**Finding the biaxial strain in its plane at which Bi5SbTe9 (single layer) reaches a chosen effective hole mass**

For Bi5SbTe9 (single layer), the question is what biaxial strain in its plane gives an effective hole mass of 1.038 mₑ, within 0.008 mₑ. Runs at different settings were calculated in VASP with r2SCAN+rVV10. A separate method, PBEsol, was used to relax the crystal structures before these calculations were made. No settings other than -1, -0.5, 0, +0.5 and +1 % can be used in the calculations.

The first run, at 0 %, gives 0.952 mₑ. The value is below the target. Since a single run does not show the direction, a second run at +1 % is needed, and it gives 0.851 mₑ. The last two results suggest, using a straight line, that the target lies at about −0.85 %. The run at −1 %, the nearest available setting, gives 1.062 mₑ. The target lies between the results at −1 % and 0 %, so the next run is at −0.5 %, between the two. It gives 1.024 mₑ. No setting gives a result within the tolerance. The settings −1 % and −0.5 % are next to each other, and the target of 1.038 mₑ falls between their results. Of the two, −0.5 % comes closest with 1.024 mₑ, and a linear interpolation places the target at roughly −0.68 %.